At what share of Pb replaced by Sn does the Debye temperature of LaPb3 (Cu3Au type) reach 200.9 K, to within 3.0 K? This is answered with a series of PBEsol calculations in VASP. The workflow supports runs at the following settings only: 0, 33.3, 66.7 and 100 %.

The search begins with a run at 100 %. The result is 228.8 K. The first run used a setting at the end of the available range, and its result was too high. Only settings on one side therefore remain, and the next to try is 66.7 %, which gives 200.2 K. The result is close enough to 200.9 K, and the search stops here after two runs. Between the runs made, the value of 200.9 K itself would be reached at approximately 67.5 %.